# A screen of crystals of space group Cmm2 for a chosen longitudinal speed of sound

Which of 11 crystals of space group Cmm2 has a longitudinal speed of sound of 4.69 km/s, within 0.20 km/s? We calculate the longitudinal speed of sound one candidate at a time with SevenNet-0+D3(BJ) in SevenNet.

Earlier calculations give the mean nearest-neighbour distance of each candidate, listed below.

```json
[
  {"candidate": "ZnIn2Se2S2", "mean nearest-neighbour distance (Å)": 2.43},
  {"candidate": "Zn2BeCdTe2Se2", "mean nearest-neighbour distance (Å)": 2.41},
  {"candidate": "Zr2SiSnO8", "mean nearest-neighbour distance (Å)": 1.93},
  {"candidate": "ZnAl2Se2S2", "mean nearest-neighbour distance (Å)": 2.32},
  {"candidate": "ZnGa2Se2S2", "mean nearest-neighbour distance (Å)": 2.35},
  {"candidate": "SiSnPb2O8", "mean nearest-neighbour distance (Å)": 1.94},
  {"candidate": "Ti2SiSnO8", "mean nearest-neighbour distance (Å)": 1.88},
  {"candidate": "Zn2CdHgTe2Se2", "mean nearest-neighbour distance (Å)": 2.58},
  {"candidate": "Hf2SiSnO8", "mean nearest-neighbour distance (Å)": 1.92},
  {"candidate": "Sc2ZnSe2S2", "mean nearest-neighbour distance (Å)": 2.42},
  {"candidate": "Hf2GeSnO8", "mean nearest-neighbour distance (Å)": 1.99}
]
```

Earlier results for crystals of space group Cmm2 show that those with a larger mean nearest-neighbour distance mostly have a lower longitudinal speed of sound. We use this to guide the choice.

The first candidate is ZnGa2Se2S2, with a longitudinal speed of sound of 4.14 km/s.

We need to go up, so we try a smaller mean nearest-neighbour distance: ZnAl2Se2S2 at 2.32 Å, which gives 4.74 km/s.

With this result within the tolerance, we have found our crystal after two runs in total.